This search covers 14 films that contain tungsten. The goal is an electron affinity of 5.3 eV, within 0.1 eV. Each candidate is calculated in turn with r2SCAN in the unnamed plane-wave code.

Previously calculated values of the band gap are shown below. Each row is one candidate.

```
candidate        crystal structure    film  band gap (eV)
WO3(100)                    P4/ncc   5.2 Å           3.23
SrW2O6(010)                   C2/m  17.6 Å           1.67
TiWO5(100)                  Pmn2_1   9.5 Å           1.51
WSnO4(110)                  I4_1md   4.8 Å           3.77
In2WO6(001)               P4_2/mnm  14.5 Å           1.88
WMoSi2C4(11-20)               P3m1   4.6 Å           0.29
NiWO4(010)                    P2/c  11.2 Å           1.71
WPbO4(001)                  I4_1/a  11.9 Å           3.57
AlWO4(110)                    C2/m   9.7 Å           1.32
CaWO4(101)                  I4_1/a   4.7 Å           5.56
MgWO4(010)                    P2/c  17.3 Å           3.91
CuWO4(010)                    P2/c   5.5 Å           0.58
RuWO4(001)                 P-42_1m   5.7 Å           0.79
WSiO4(110)                  I4_1md   6.5 Å           0.55
```

Candidates are chosen with one trend in mind. In earlier results for films that contain tungsten, those with a larger band gap mostly show a smaller electron affinity.

For CaWO4(101), the first candidate, the electron affinity is 2.0 eV. The value falls short of the target. The search moves to a smaller band gap. TiWO5(100) has 1.51 eV and gives 5.3 eV. The search is complete after two runs. This crystal meets the target.